At which pressure does ScInN2 (R-3m) have a density of 6.592 g/cm³, to within 0.010 g/cm³? We address this with PBEsol calculations in SIESTA 5.4.2. The set of possible settings was limited to 0, 2, 4, 6 and 8 GPa.

At 6 GPa, the calculation yields 6.692 g/cm³. The value obtained so far is too high. Since pressure raises the density, the search moves to 4 GPa. This run gives 6.631 g/cm³. Fitting a straight line to the last two runs points to about 2.7 GPa. We take 2 GPa as the nearest option. The result is 6.566 g/cm³. The search ends without a match. The target of 6.592 g/cm³ lies between the results for 2 GPa and 4 GPa. Neither result is within the tolerance. The best available setting is 2 GPa, which gives 6.566 g/cm³. Linear interpolation places the target near 2.8 GPa.